We search 11 point defects in crystals that contain oxygen for one with a change in volume per atom of 4.03 %, within 0.20 %. Each candidate is calculated separately with PBEsol in the unnamed plane-wave code. Earlier calculations provide the following values of distance to the site's neighbours for the candidates.

| candidate | crystal structure | defect | mean distance to neighbours (Å) |
|---|---|---|---|
| Y2Ti2O7 | Fd-3m | P-doped, cell of 44 atoms | 2.3933 |
| TaBiO4 | P-1 | Ge-doped, cell of 24 atoms | 2.4049 |
| TiO2 | rutile | 6.25% La | 2.3038 |
| Na2La2Si3O10 | I4/mmm | 5% F | 1.7693 |
| LiVMnO4 | Cmcm | 12.5% N | 1.7750 |
| YNbO4 | C2/c | 12.5% N | 1.9718 |
| YCuO2 | R-3m | S-doped, cell of 52 atoms | 2.0082 |
| InCu7O4 | C2/m | N-doped, cell of 24 atoms | 1.8053 |
| LaAlO3 | R-3c | 12.5% Ru | 2.0069 |
| AlBiO3 | R3c | Ge-doped, cell of 40 atoms | 1.9056 |
| Ti3NbO8 | Cmmm | V-doped, cell of 24 atoms | 1.9743 |

Among point defects in crystals that contain oxygen, distance to the site's neighbours and change in volume per atom mostly rise together: a larger distance to the site's neighbours tends to mean a larger change in volume per atom. This guides our choice. We start with S-doped YCuO2, which gives 1.50 %. Too low. Next is P-doped Y2Ti2O7, whose distance to the site's neighbours is larger, at 2.3933 Å. The result is 4.71 %. A straight line through the last two results puts the target at a distance to the site's neighbours of about 2.3117 Å. Of the remaining crystals, TiO2 with 6.25% La comes nearest (2.3038 Å). It gives 4.07 %. That matches 4.03 %. The search ends after three runs.